Search across 11 crystals of 5 elements. Target formation energy: -1.0582 eV/atom ± 0.1000 eV/atom. Each candidate is run with PBEsol in Quantum ESPRESSO 7.5. For each candidate, volume per atom is already known from earlier calculations:

```
candidate,volume per atom (Å³)
Li2MgSiSe3S (Cm),22.2
HfTiWMoO8 (Pm),11.3
Y2Sc4GaInN8 (Fmm2),12.0
KSrZrNbO6 (F-43m),13.4
Zn2Be3CdTe3Se3 (P31m),23.1
Ag2Bi2TeSCl4 (Amm2),25.5
NaLaZn2Cd2P4 (Pm),20.8
CsRbRe2N4F4 (C2),17.7
Ba2Ca2Cu3HgO8 (P4/mmm),14.6
Ga2In4SbAs2P3 (Cm),25.8
BaSrZrTiO6 (F-43m),13.2
```

The choice follows a trend seen before in crystals of 5 elements. A larger volume per atom there mostly means a higher formation energy. First candidate: Zn2Be3CdTe3Se3. Formation energy: -0.5007 eV/atom. The result is above target, so NaLaZn2Cd2P4, with a smaller volume per atom of 20.8 Å³, is next. It gives -0.5051 eV/atom. This is too high, so a crystal with a smaller volume per atom comes next: CsRbRe2N4F4, whose volume per atom is 17.7 Å³. It gives -1.1161 eV/atom. Target met. This crystal ends the search after three runs.